Task: among 12 crystals of space group I-4m2, find one with an elastic constant C13 of 117.1 GPa (tolerance 4.0 GPa). Method: PBE, in Quantum ESPRESSO, one candidate per run.

Volume per atom of the candidates, from earlier calculations:

```
candidate   volume per atom (Å³)
AlGa2P3                   20.851
Sc2AlN3                   13.223
AlGa2Sb3                  29.962
HfSi2SnO8                 11.058
LuTaO4                    14.202
AlIn2As2P                 26.360
AlGa2As3                  23.667
Al3As2N                   18.201
Al2GaSbAs2                25.715
B3PN2                      7.726
In3SbP2                   29.494
ScTaO4                    13.386
```

The choice is guided by earlier results for crystals of space group I-4m2, in which those with a larger volume per atom mostly have a lower elastic constant C13.

Starting with Al2GaSbAs2, the elastic constant C13 comes out as 41.4 GPa.

Since the last result is too low, the next candidate has a smaller volume per atom: ScTaO4, at 13.386 Å³, giving 116.9 GPa.

The target is 117.1 GPa, and this crystal meets it. Total: two runs.